## Finding the biaxial strain in the (0001) plane that sets the volume per atom of Mn2CoNiGe2 (P-6m2)

Goal: the biaxial strain in the (0001) plane where Mn2CoNiGe2 (P-6m2)'s volume per atom comes to 12.269 Å³, within 0.010 Å³. Calculations are done with PET-OMat-S in UPET. The choice of setting is limited to -1.5, -1, -0.5 and 0 %.

We begin at 0 % and get 12.419 Å³. So far the value is too high. Since stretching a crystal usually gives it more volume, we move to −1 %. The result is 12.262 Å³. This is within the tolerance. The search ends.